The search covers 11 crystals of space group P3m1 and looks for a maximum zone-centre phonon frequency without LO shift of 570.39 cm⁻¹ within 20.00 cm⁻¹. Each candidate is calculated in turn with MACE-MPA-0 in MACE 0.3.16. The mean nearest-neighbour distance of every candidate is known from earlier calculations and is listed below.

| candidate | mean nearest-neighbour distance (Å) |
|---|---|
| AlGaBi2 | 2.773 |
| HfNbCN | 2.248 |
| CoNiRuSi6 | 2.339 |
| Al4SbAsN2 | 2.189 |
| Zr3Ti3C4 | 2.186 |
| Cd5PbTe5Se | 2.861 |
| TaNb2CN2 | 2.238 |
| AgAuPd2Sn | 2.725 |
| TaSi2C3 | 1.951 |
| ZrTaNbO6 | 2.142 |
| TaNbSi | 2.560 |

Among crystals of space group P3m1, earlier results show that a larger mean nearest-neighbour distance mostly goes with a lower maximum zone-centre phonon frequency without LO shift. This guides the choice of candidates.

1. The first candidate is TaNb2CN2, with a maximum zone-centre phonon frequency without LO shift of 530.13 cm⁻¹.
2. Too low. A candidate with a smaller mean nearest-neighbour distance is next, Zr3Ti3C4 (2.186 Å), which gives 583.84 cm⁻¹.

This crystal is the match, found after two runs.